For BaYSe2F (P4/mmm), we look for the biaxial strain in the (001) plane at which the density equals 5.256 g/cm³ to within 0.010 g/cm³. Each run uses PBEsol in the unnamed plane-wave code. The setting can take the values -3, -2, -1 and 0 %, and runs at intermediate settings are not possible.

The search begins at 0 %, which gives 5.079 g/cm³.

The value so far is too low. Since stretching a crystal usually lowers its density, the next run moves to -2 %. It gives 5.263 g/cm³. The result is close enough to 5.256 g/cm³, and no further runs are needed.